## Which pressure gives the target change in volume per atom for LaSc2AlO6 (R3)

Using Quantum ESPRESSO 7.5 with PBE, I looked for the pressure at which the change in volume per atom of LaSc2AlO6 (R3) came to -6.65 %, allowing a deviation of 0.20 %. The calculations could only be run at 3, 6, 9 and 12 GPa.

My first run was at 9 GPa. It gave -5.13 %. Too high, and one point was not enough to know the direction. A second run at 6 GPa gave -3.56 %. The last two runs, joined by a straight line, pointed to about 11.9 GPa. The closest setting I could use was 12 GPa, and it gave -6.57 %. That matched the target of -6.65 % within the tolerance, so I stopped.

Here are all the runs described above, in the order I ran them:

```
pressure (GPa)  change in volume (%)
9                              -5.13
6                              -3.56
12                             -6.57
```